Adjusting the strain along [100] under uniaxial stress to give Ba2ZnBiAs (Ima2) a chosen volume per atom

For Ba2ZnBiAs (Ima2), the task is to find the strain along [100] under uniaxial stress at which the volume per atom comes to 35.412 Å³, give or take 0.030 Å³. The runs were done with PBE in VASP. Keep in mind that we can only run the calculations at 0, +0.8, +1.6 and +2.4 %, so the answer has to be one of those settings.

The first run, at 0 %, gives 34.869 Å³. The current result is too low, and stretching a crystal usually gives it more volume. Putting those two together, the next setting to try was +1.6 %. It gave 35.227 Å³.

A straight line through the last two runs reaches the target at about +2.43 %. The nearest setting available is +2.4 %, which gives 35.410 Å³. Since this is within the tolerance, the search is finished, with three runs in total.

Below are all the runs described above, listed in the order I made them.

```
strain (%),volume per atom (Å³)
0,34.869
1.6,35.227
2.4,35.410
```